The aim here is to find the pressure at which the volume per atom of CdPbH4 (P4/mmm) reaches 11.9 Å³, within 0.1 Å³. Calculations with PBE in VASP 6.6.1 provide the answer. Runs are available at 0, 2, 4, 6 and 8 GPa and at no other settings.

A first calculation at 2 GPa yields 12.3 Å³.

So far the result is too high. Physics offers a guide here: pressure lowers the volume per atom. Following that hint, the next run uses 6 GPa and yields 11.6 Å³.

A straight line through the last two runs reaches the target at about 4.3 GPa. The nearest available setting is 4 GPa, which gives 11.9 Å³.

With that, the target of 11.9 Å³ is met within the tolerance, and three runs turned out to be enough.